**Search over share of P replaced by N for a target mean nearest-neighbour distance in In2AsP (R3m)**

Goal: a mean nearest-neighbour distance of 2.29 Å (within 0.01 Å) for In2AsP (R3m), reached by changing the share of P replaced by N. Calculations were done with PET-OMAD-S in UPET. Runs were only possible at 0, 25, 50, 75 and 100 %.

The search began at 25 %. The result was 2.45 Å. Too high. With only one point the direction was unclear, so we ran a second calculation at 50 %, which gave 2.38 Å. Following a straight line through the last two points, the target should be reached near 82 %. We used 75 %, the nearest available setting, and obtained 2.34 Å. Still short of the target, though moving the right way. We went on to 100 %, which gave 2.29 Å. This was close enough to 2.29 Å, which ended the search after four runs.